The question is which volume per atom brings the band gap of SnSe (rock salt) to 0.54 eV, within 0.02 eV. Calculations with revPBE in the unnamed code answer it. The available settings are 26.18, 27.271, 27.816 and 28.907 Å³. No others can be run.

At 28.907 Å³, the first result is 0.31 eV. The first setting lay at the edge of the range. The resulting value was too low. The search could only continue in one direction. It continued with 27.816 Å³. The value there is 0.47 eV.

The linear estimate from the last two runs is about 27.34 Å³. The closest setting on offer is 27.271 Å³. The result is 0.55 eV. The value falls inside the tolerance. The search took three runs in all.